# Which value of the biaxial strain in the (11-20) plane brings Al2Ga3InP3N3 (P31m) to the wanted density

My goal was a density of 4.440 g/cm³ for Al2Ga3InP3N3 (P31m), within 0.010 g/cm³, by adjusting the biaxial strain in the (11-20) plane. I did the calculations in VASP 6.6.1 at the PBE level. The settings available to me are -1.5, 0, +1.5 and +3 %, and nothing in between.

The first calculation was at 0 %. It came out at 4.351 g/cm³. The last result was too low, and since stretching a crystal usually lowers its density, -1.5 % was the sensible next setting. That run gave 4.442 g/cm³. This meets the target of 4.440 g/cm³ within the tolerance, and I ended the search after two runs.